Which of 12 crystals of space group P4mm that contain nitrogen has a density of 11.020 g/cm³, within 0.300 g/cm³? We answer this by calculating candidates one by one with PET-OMat-S in UPET. We already know the mean atomic mass of every candidate, as the table below shows.

```
candidate  mean atomic mass (u)
TiRu2MoN2                 62.33
YScIn2N4                  52.44
Hf2TiVN4                  63.98
Hf2CrMoN4                 70.12
Hf3Nb3CN5                 74.69
YSc4AlN6                  31.65
Sr2TaGaN4                 60.24
TaNbW2CN3                 86.95
Ta3Nb3CN5                 75.30
TiNb5CN5                  49.54
YSc4InN6                  38.97
YSc4GaN6                  35.21
```

For crystals of space group P4mm that contain nitrogen, a higher mean atomic mass mostly goes with a higher density, as earlier results show. We use this to choose among the candidates.

The search opens with YScIn2N4, whose density is 6.620 g/cm³. The result is too low. Following the rule of thumb, we pick Ta3Nb3CN5, which has a higher mean atomic mass of 75.30 u, and obtain 11.356 g/cm³. Joining the two most recent results by a straight line, the target should lie at a mean atomic mass of roughly 73.68 u. We therefore try Hf3Nb3CN5 (74.69 u) and obtain 10.777 g/cm³. This is the crystal we wanted, and the search ended after three runs.